Dependence of the band gap of Mg2PBr (R3m) on thickness of a film with (11-20) faces

This search addresses the thickness of a film with (11-20) faces at which Mg2PBr (R3m) attains a band gap of 2.6 eV (tolerance 0.1 eV), using GPAW 26.7.0 at the HSE06@PBE level. Prior to these calculations, all structures were relaxed with PBE. The search was confined to the discrete settings 4.2, 8.5, 12.7 and 16.9 Å.

The first run, at 8.5 Å, gives 1.9 eV. A value below the target is obtained, so a second point is required to establish the trend. At 4.2 Å, 2.6 eV results. The result falls within the tolerance, and the search was terminated at this point.